Among 10 crystals that contain gallium, the aim is an effective hole mass of 0.34 mₑ within 0.05 mₑ. Candidates are calculated one after another with r2SCAN in the unnamed plane-wave code. Structural relaxation preceded the calculations and was done with PBE. Listed below is the band gap for each candidate, as found in earlier calculations.

| candidate | band gap (eV) |
|---|---|
| AlGa2In3N6 (Cm) | 0.9 |
| Ga2CdS4 (I-4) | 2.6 |
| Al3Ga2As2P3 (Cm) | 1.9 |
| Al2Ga2InSb5 (R3m) | 0.3 |
| Y2AlGa2InN6 (P1) | 2.5 |
| Sc3Ga2N5 (C2/m) | 1.6 |
| Sc3AlGa2N6 (Cm) | 2.9 |
| Ba2VGaO6 (Pmm2) | 1.2 |
| Ga3As2P (Imm2) | 1.1 |
| Al3GaIn4O12 (R3) | 2.8 |

In earlier results for crystals that contain gallium, those with a larger band gap were mostly the ones with a larger effective hole mass. This is used to pick the next candidate.

Starting with Y2AlGa2InN6, the calculation gives 1.51 mₑ. With the value above the target, Sc3Ga2N5 is tried next for its smaller band gap of 1.6 eV. The result is 0.48 mₑ. According to a straight line through the last two results, the target corresponds to a band gap near 1.5 eV. Ba2VGaO6, whose band gap of 1.2 eV is closest among those left, yields 1.50 mₑ. With Ba2VGaO6, the result moved away from the target, so factors other than the band gap play a part. The search goes on. With the value above the target, Al2Ga2InSb5 is tried next for its smaller band gap of 0.3 eV. The result is 0.08 mₑ. With the value below the target, AlGa2In3N6 is tried next for its larger band gap of 0.9 eV. The result is 0.32 mₑ. The target of 0.34 mₑ is met within the tolerance by this crystal, and no further candidates are needed.